Goal: a transverse speed of sound of 1.6 km/s (tolerance 0.1 km/s) among 13 crystals that contain sulfur. Method: PBEsol in VASP 6.6.1, one candidate per run. The candidates and their known mean atomic mass are as follows.

```
candidate	mean atomic mass (u)
GeCS4 (I-4)	35.48
Mg2Zn3SeS4 (I-4m2)	45.20
Hg3Te2S (P3m1)	148.17
Al2CuAgS4 (I-42m)	44.20
BeS (wurtzite)	20.54
Ga2TeS (R-3m)	74.78
Mg3ZnTeSe2S (Amm2)	56.99
Y2PS (P4/mmm)	60.21
InTlTeS4 (I-4)	82.15
Na4ZnCdS4 (I222)	39.80
NdS (rock salt)	88.15
Sc2Ni3S2 (R-3m)	47.16
Cd2TeS (Cm)	96.12
```

To choose among the candidates, I rely on earlier results for crystals that contain sulfur, which show that those with a higher mean atomic mass mostly have a lower transverse speed of sound.

My first calculation was for BeS. It gave 5.2 km/s.

Since the value exceeds the target, I took Hg3Te2S, whose mean atomic mass is higher at 148.17 u. The result was 1.3 km/s.

Since the value falls short of the target, I took Cd2TeS, whose mean atomic mass is lower at 96.12 u. The result was 1.6 km/s.

That matches the target of 1.6 km/s within the tolerance, so this is the crystal I was after.